**Finding the strain along [11-20] under uniaxial stress at which Ag2O (CdI2 type) reaches a given volume per atom**

Runs with r2SCAN in the unnamed code were made to find the strain along [11-20] under uniaxial stress at which Ag2O (CdI2 type) had a volume per atom of 14.12 Å³, within 0.01 Å³. The set of settings at which runs could be made was restricted to -2, -1, 0, +1 and +2 %.

The first run, at 0 %, gave 14.20 Å³.

The current value was too high, and stretching a crystal usually gives it more volume. Accordingly, -2 % was chosen as the next setting. Its run gave 14.12 Å³.

This met the tolerance, and no further runs were needed. In total, two runs were made.